Here I try to find, out of 10 crystals of three elements, one whose formation energy is -1.302 eV/atom within 0.040 eV/atom. Each candidate is calculated separately with PBE in SIESTA 5.4.2. Earlier calculations provide the mean nearest-neighbour distance for each candidate, as follows.

```
candidate  structure  mean nearest-neighbour distance (Å)
TaNbN2         P-3m1                                2.217
NaNbO3           R-3                                2.005
Ta2NbN3        P-62m                                2.090
GaAlAs2        P-4m2                                2.492
ZrHfGe2         Pmmm                                2.762
Mg2ZnPt3        R-3m                                2.666
Al3As2P        I-4m2                                2.451
Al2CoPt2        Imm2                                2.497
Ru4SiGe3          R3                                2.453
MnAgBr2          R3m                                2.564
```

In earlier results for crystals of three elements, the formation energy mostly rises with the mean nearest-neighbour distance, so a larger mean nearest-neighbour distance points to a higher formation energy. I picked candidates on that basis. For Al2CoPt2, the first candidate, I get -0.505 eV/atom. That is too high, so I take a crystal with a smaller mean nearest-neighbour distance next: TaNbN2, with 2.217 Å. It gives -1.293 eV/atom. With this result, the search is complete. This is the crystal I was after.